**Finding the strain along [1-100] under uniaxial stress that gives MoAsF (R3m) the wanted volume per atom**

Goal: find the strain along [1-100] under uniaxial stress at which the volume per atom of MoAsF (R3m) is 16.014 Å³, give or take 0.008 Å³. The calculations are done with PBE+D3(BJ) in GPAW. Runs can only be done at the following settings: 0, +0.75, +1.5 and +2.25 %.

The first run, at 0 %, gives 15.958 Å³. The value so far is too low. Since stretching a crystal usually gives it more volume, the next setting to try is +1.5 %, and it gives 16.063 Å³. From a straight line through the last two points, the target should be at roughly +0.80 %. At +0.75 %, the nearest setting, we get 16.014 Å³. This is close enough to 16.014 Å³: +0.75 % gives 16.014 Å³. That makes three runs altogether.

For reference, this is the full list of runs, oldest first:

| strain (%) | volume per atom (Å³) |
|---|---|
| 0 | 15.958 |
| 1.5 | 16.063 |
| 0.75 | 16.014 |